Which of 12 crystals of space group I-4m2 has an effective hole mass of 1.013 mₑ, to within 0.100 mₑ? To answer this, the effective hole mass is calculated with PBE in CP2K for one candidate at a time. The table below lists the band gap of each candidate, taken from earlier calculations.

```
candidate,band gap (eV)
AlGa4As5,0.36
MgHg2S3,0.44
Hf2SiSnO8,3.40
Ga3As2P,0.54
Al2InSbAs2,0.48
Al2GaAs2P,1.28
SiGe3Pb4C8,1.07
La2Zr3ZnO10,2.64
SiGeO4,2.80
ZrHfGe2O8,3.95
Al2GaSb2As,0.32
MgScS2I,1.93
```

Earlier results for crystals of space group I-4m2 show that those with a larger band gap mostly have a larger effective hole mass, and this guides the choice of candidates.

The first candidate is La2Zr3ZnO10, for which the effective hole mass comes out as 1.769 mₑ.

The result lies above the target. A candidate with a smaller band gap is therefore selected, namely MgScS2I, at 1.93 eV, and its calculation yields 1.022 mₑ.

Accordingly, this is the crystal that was looked for, and no further candidates need be examined.